At which pressure does the lattice parameter c of HfWO5 (I4mm) come to 9.31 Å, within 0.02 Å? Calculations with PBE in VASP answer the question. Runs exist only at the following settings: 0, 1.5, 3, 4.5 and 6 GPa.

The first run, at 1.5 GPa, gives 9.60 Å.
So far the result is too high. Because pressure usually shortens the lattice parameters, the next run uses 3 GPa and obtains 9.51 Å.
A straight line through the last two runs reaches the target at about 6.3 GPa. The nearest available setting is 6 GPa, which gives 9.32 Å.
This value falls within the tolerance of the target, so the search ends here after three runs.